### H4CSN2 (Pnma): solving for the pressure at a given effective electron mass

For H4CSN2 (Pnma), which pressure brings the effective electron mass to 1.218 mₑ, within 0.020 mₑ? Each trial is an SG4 calculation in VASP. Before these calculations, the structures had been relaxed with HSE06+D3. The available settings are 0, 2, 4, 6 and 8 GPa. There are no runs at any other setting.

First run, at 0 GPa: 1.418 mₑ. Too high at an extreme setting means the search can only move one way. The next run uses 2 GPa and returns 1.358 mₑ. Draw a straight line through the last two points: it hits the target near 6.7 GPa. We take 6 GPa, the closest setting, and get 1.179 mₑ. The target lies between the results at 2 GPa and 6 GPa, so next is 4 GPa, between the two. It gives 1.260 mₑ. So the target of 1.218 mₑ is bracketed by the neighbours 4 GPa and 6 GPa, yet both fall outside the tolerance. That ends the search with no setting found. 6 GPa is closest, giving 1.179 mₑ. On a straight line between the two, the target would sit at about 5.0 GPa.